For 13 films with (110) faces that contain palladium, the surface energy is not yet known. The crystal that reaches 1.06 J/m², within 0.05 J/m², is located by calculating the candidates successively with PET-OMat-S in UPET 0.3.1. The table below gives, for each candidate, the mean nearest-neighbour distance obtained in earlier calculations.

```
candidate,crystal structure,film,mean nearest-neighbour distance (Å)
Zn2AuPd(110),Heusler,8.8 Å,2.6495
YNbPd(110),I4mm,4.6 Å,2.6951
TiPdSi(110),half-Heusler,8.2 Å,2.4854
SrPdPtAs2(110),P4/nmm,8.9 Å,2.6412
NiPdSi(110),half-Heusler,3.9 Å,2.3408
LiPd2Bi(110),P4/mmm,7.2 Å,2.7371
Fe2CoPd(110),P4/mmm,3.9 Å,2.4364
Li2AlPd(110),F-43m,4.3 Å,2.5307
NiAg2Pd(110),Pmmm,4.6 Å,2.6217
NiPdGe2(110),Pmm2,4.8 Å,2.4525
NiPd(110),P4/mmm,11.5 Å,2.5873
HfPdBi(110),I4mm,9.6 Å,2.7860
PdPtSi(110),half-Heusler,10.1 Å,2.4421
```

For films with (110) faces that contain palladium, previous results indicate that the surface energy is mostly lower where the mean nearest-neighbour distance is larger. The choice of the next candidate is based on this trend.

The first calculation concerns PdPtSi(110), and the result is 1.19 J/m². This is too high, so a crystal with a larger mean nearest-neighbour distance is taken next: TiPdSi(110), whose mean nearest-neighbour distance is 2.4854 Å. It gives 1.89 J/m². This runs counter to the guiding tendency: TiPdSi(110) is further from the target than before. The mean nearest-neighbour distance accounts for the result only in part, and the search continues. As the result exceeds the target, the next candidate should have a larger mean nearest-neighbour distance. YNbPd(110), with 2.6951 Å, gives 1.07 J/m². This crystal therefore meets the requirement, and the search ends.